### Setting biaxial strain in the (001) plane so that AlGa2As2P (Imm2) has the wanted maximum zone-centre phonon frequency without LO shift

At which biaxial strain in the (001) plane does the maximum zone-centre phonon frequency without LO shift of AlGa2As2P (Imm2) reach 397 cm⁻¹, within 1 cm⁻¹? We answer this with PBE calculations in VASP 6.6.1. Only the settings -1, -0.5, 0, +0.5 and +1 % are available, so the search is limited to these values.

We start at 0 % and get 403 cm⁻¹. That is too high. One run does not show which way to go, so a second run follows at -1 %. It gives 409 cm⁻¹.

Following a straight line through the two latest results, the target should lie near +1.00 %. The run at +1 %, the nearest setting, gives 397 cm⁻¹. That is within the tolerance, and the search ends after three runs.